**Locating a chosen effective hole mass among crystals that contain aluminium**

This section searches 8 crystals that contain aluminium for a crystal with an effective hole mass of 0.44 mₑ, to within 0.04 mₑ. Each candidate in turn is calculated in CP2K 2026.2 with LDA.

Earlier calculations give the minimum direct gap of each candidate, as listed in the following table.

| candidate | structure | minimum direct gap (eV) |
|---|---|---|
| Al2InF9 | P4/mmm | 4.881 |
| Al3GaSb2As2 | Cmm2 | 0.561 |
| Al3B3PN5 | Amm2 | 1.782 |
| Al4InSbAs4 | Imm2 | 0.937 |
| YScAl2N4 | R-3m | 1.421 |
| MgAlGaSe4 | I-4 | 2.135 |
| Y2ScAlO6 | P-6m2 | 3.071 |
| AlGa4N5 | I-4m2 | 2.235 |

Among crystals that contain aluminium, a larger minimum direct gap has mostly gone together with a larger effective hole mass in earlier results, and the search makes use of this. The search starts with Al4InSbAs4. Its effective hole mass is 0.19 mₑ. With the last value too low, YScAl2N4 is taken next, as its minimum direct gap (1.421 eV) is larger. The calculation yields 0.46 mₑ. The search ends here. For YScAl2N4 the value is 0.46 mₑ, close enough to 0.44 mₑ, and two runs were made in all.